### Finding the strain along [010] under uniaxial stress at which Zr2TiNiSi4 (Pm) has a given mean nearest-neighbour distance

Exercise: at which strain along [010] under uniaxial stress does the mean nearest-neighbour distance of Zr2TiNiSi4 (Pm) reach 2.498 Å, within 0.001 Å? We answer this with calculations using PBE in SIESTA 5.4.2. The runs can be done at -3, -2, -1 and 0 %. No other settings are possible.

The first setting is -2 %. The value there is 2.504 Å.
The value so far is too high. We know that stretching a crystal usually moves its atoms apart. So the next setting is -3 %, on the side this points to. It gives 2.498 Å.
This is within the tolerance, so the search ends.